Young's modulus as a selection criterion for crystals of three elements

The aim is to identify which of 11 crystals of three elements has a Young's modulus of 96 GPa within 6 GPa. Candidates are calculated one after another with MACE-MPA-0 in MACE 0.3.16. Earlier calculations provide the volume per atom for each candidate. These values are collected below.

| candidate | structure | volume per atom (Å³) |
|---|---|---|
| Zr3TaC4 | P-6m2 | 14.61 |
| Co2AgW | P4/mmm | 13.38 |
| V2MnFe | P4/mmm | 11.78 |
| Al5Sb4As | I-4 | 28.43 |
| CoMoGe | P-62m | 13.25 |
| Cu3Ag3Pt | Cmcm | 15.15 |
| Fe4Co3Pt | Cmmm | 12.34 |
| LiRhO2 | R-3m | 9.78 |
| HfTaSi2 | P4/mmm | 17.73 |
| TiNbN2 | Imma | 10.23 |
| SrMgB8 | Pmn2_1 | 9.96 |

In earlier results for crystals of three elements, the Young's modulus is mostly lower when the volume per atom is larger. The selection of candidates is based on this.

The calculation of Fe4Co3Pt is carried out first and gives 208 GPa. The last result exceeds the target. A candidate with a larger volume per atom is therefore calculated: Cu3Ag3Pt (15.15 Å³), which yields 94 GPa. This crystal is therefore accepted as the one looked for, and the search is concluded.